### Finding the biaxial strain in the (001) plane that sets the mean nearest-neighbour distance of Al2Ga2Sb3P (Pm)

At which biaxial strain in the (001) plane does the mean nearest-neighbour distance of Al2Ga2Sb3P (Pm) reach 2.539 Å, within 0.001 Å? Calculations with PBEsol in VASP 6.6.1 answer this. Only the values 0, +0.75, +1.5 and +2.25 % can be sampled in the calculations.

A first run at 0 % yields 2.519 Å. The last value was too low. It is known that stretching a crystal usually moves its atoms apart. This points to +0.75 % as the next setting. The run gave 2.526 Å. A linear estimate from the last two runs puts the target near +2.14 %. The closest setting is +2.25 %. It gives 2.539 Å. The result is within the tolerance, so the search stops. In total we made three runs.